This entry searches 13 crystals of space group R3m for a density of 4.023 g/cm³ within 0.300 g/cm³. Each candidate is calculated in turn with PBE in Quantum ESPRESSO 7.5.

Known values of mean atomic mass for all candidates:

```
candidate    mean atomic mass (u)
Li2ZrAlBO6                  21.72
InBP2                       46.89
CoNi2Pd                     70.68
CsLiNb2O6                   42.17
Ga2In2SbAs3                 89.45
SnGeSiC                     57.86
AlCu3Ag                     65.10
Ge4TeSe3                    81.88
BaSrSO                      68.25
Ta3VMoC5                    74.98
ZrTiPb2O6                   64.95
Al5As4P                     46.56
AlInP2                      50.94
```

Within crystals of space group R3m, earlier data link a higher mean atomic mass with a higher density in most cases. This guides the choice, and the rule is not applied beyond crystals of space group R3m.

SnGeSiC comes first and gives 5.056 g/cm³.

Above target, so a lower mean atomic mass is needed. InBP2, at 46.89 u, gives 4.197 g/cm³.

The search stops here, since this crystal meets the target. Total: two runs.